The question is at which share of O replaced by N the lattice parameter a of Ti2O (CdI2 type) reaches 2.9695 Å, within 0.0008 Å. I answered it with r2SCAN calculations in the unnamed code. At the moment the only settings I can compute are 0, 5.56, 11.11 and 25 %.

I started at 11.11 %. That gives 2.9600 Å. The result falls short of the target. One run can't tell me which way to move, so I tried 0 % as well. It came out at 2.9529 Å. A linear estimate through the last two runs points to about 26.0 %. 25 % is the nearest setting available, and it gives 2.9696 Å. This one is within the tolerance. The search is finished.